## Finding the share of Pd replaced by Ni that gives Pd4SiGe3 (P2_1/m) a chosen volume per atom

The share of Pd replaced by Ni is adjusted until the volume per atom of Pd4SiGe3 (P2_1/m) lies within 0.10 Å³ of 14.40 Å³. Each run uses PET-OMat-S as implemented in UPET 0.3.1. Each calculation must use one of the settings 0, 25, 62.5, 75 and 100 %. Settings outside this list are not available.

A first calculation is made at 75 %. It yields 14.04 Å³.

The result lies below the target. To find the direction, a second run follows at 25 %, giving 15.52 Å³.

A linear estimate from the last two results points to about 63 %. The run at 62.5 %, the closest available setting, gives 14.44 Å³.

This value is within the tolerance. The search ends after three runs.